At what biaxial strain in the (0001) plane does ZnS (P6_3mc) reach a minimum direct gap of 1.994 eV, to within 0.010 eV? Calculations with PBEsol in VASP can settle this. The choice is limited to -1.2, 0, +1.2 and +2.4 %, so any answer has to be one of those.

The run at -1.2 % is the starting point, and it yields 2.122 eV. Too high on the first try, and that try was already at one end of the range. So the remaining candidates all lie on one side, and the next run uses 0 %, giving 2.104 eV. We moved toward the target but didn't reach it, so I continued to +1.2 %, which gives 1.988 eV. The result is within the tolerance around the target, which ends the search after three runs. An interpolation between the runs puts exactly 1.994 eV near +1.14 %.